Screening of crystals of three elements for a specified effective hole mass

To determine which of 10 crystals of three elements has an effective hole mass of 0.66 mₑ (tolerance 0.04 mₑ), successive PBEsol calculations were performed in FLEUR MaX-R8.1, one candidate at a time. The crystal structures used in these calculations had previously been relaxed with r2SCAN. The band gap of each candidate, as obtained in earlier calculations, appears in the table below.

```
candidate         structure  band gap (eV)
Sc4InN5                Immm            0.5
Ta2ZnO6            P4_2/mnm            2.8
Sr4Sb2O              I4/mmm            0.9
SrMgO2               P4/mmm            1.8
Ba3SeS2               P-3m1            2.0
ScAlO3               P4/mbm            2.2
InAlSb2                P3m1            0.3
HfGaAu         half-Heusler            0.6
KGeI3      cubic perovskite            0.4
Al3GaOs2                 C2            0.4
```

For crystals of three elements, previous calculations indicate that those with a larger band gap mostly also have a larger effective hole mass, and the next candidate was chosen on this basis.

We began with Ba3SeS2, for which the effective hole mass was calculated to be 0.56 mₑ. Since the value was too low, ScAlO3 was calculated next, its band gap of 2.2 eV being larger. The result was 0.68 mₑ. The calculation for ScAlO3 gave 0.68 mₑ, which satisfies the target of 0.66 mₑ. In total, two runs were required.